This search seeks the strain along [001] under uniaxial stress at which the density of PbS (rock salt) equals 7.595 g/cm³ within 0.010 g/cm³, computed with r2SCAN in VASP. Calculations are available only at -1.2, 0, +1.2 and +2.4 %.

A first calculation at 0 % yields 7.519 g/cm³.

Because stretching a crystal usually lowers its density, a value that is too low points to −1.2 %. It gives 7.590 g/cm³. This is within tolerance, and the search ends.